# Finding the pressure at which MgO (rock salt) reaches a wanted mean nearest-neighbour distance

We look for the pressure at which MgO (rock salt) has a mean nearest-neighbour distance of 2.094 Å (to within 0.001 Å), using PBE+D2 in ABINIT 10.8.3. Runs can be performed at 0, 1.5, 3 and 4.5 GPa, but not at any intermediate setting.

We start at 4.5 GPa, which gives 2.083 Å. Given that pressure usually brings the atoms closer together, we step from a result that is too low to 1.5 GPa. There we find 2.094 Å. With 2.094 Å at 1.5 GPa, the target of 2.094 Å is reached. In all, two runs were needed.